**LaYAl2O6 (R32): finding the biaxial strain in the (0001) plane that gives a chosen strain normal to the plane**

Which biaxial strain in the (0001) plane brings the strain normal to the plane of LaYAl2O6 (R32) to 0.542 %, within 0.100 %? Calculations with PBE, carried out in VASP, settle this. Calculations can be run only at the settings -2.4, -1.2, +1.2 and +2.4 %.

We begin at +1.2 %. The result is -0.554 %.

The value so far is too low. It is known that a crystal that is stretched in a plane usually gets thinner across it. The next setting is therefore -1.2 %, on the side this points to. It gives 0.585 %.

This value is close enough to the target of 0.542 %. No further run is needed.